Matching a target band gap within a set of crystals of space group Imm2

Sought: which of 10 crystals of space group Imm2 has a band gap of 3.2 eV, within 0.1 eV. The band gap is calculated with HSE06 in the unnamed plane-wave code, one candidate at a time. Relaxation of the structures was done earlier, with PBEsol, a different method. Listed below is the mean atomic mass of each candidate, known beforehand.

```json
[
  {"candidate": "Zn2SnO3", "mean atomic mass (u)": 49.58},
  {"candidate": "SiGeSnPbO8", "mean atomic mass (u)": 46.22},
  {"candidate": "Si5Ge3Sn2", "mean atomic mass (u)": 59.57},
  {"candidate": "In2BP3", "mean atomic mass (u)": 55.56},
  {"candidate": "KCrSbO3", "mean atomic mass (u)": 43.48},
  {"candidate": "Nb2CS", "mean atomic mass (u)": 57.47},
  {"candidate": "MgZn2O3", "mean atomic mass (u)": 33.84},
  {"candidate": "Zn2GeO3", "mean atomic mass (u)": 41.90},
  {"candidate": "TiTaNbC3", "mean atomic mass (u)": 59.63},
  {"candidate": "KYPdO3", "mean atomic mass (u)": 47.07}
]
```

Previous results for crystals of space group Imm2 indicate that a higher mean atomic mass mostly comes with a smaller band gap. Candidates were chosen with this in mind.

For Si5Ge3Sn2, taken first, the band gap is 0.5 eV. To bring the result up, Zn2GeO3 is calculated next, with a lower mean atomic mass of 41.90 u. It gives 1.6 eV. Since the last value falls short of the target, a candidate with a lower mean atomic mass is chosen. MgZn2O3 (33.84 u) gives 3.2 eV. This crystal is the one sought, and the search ends.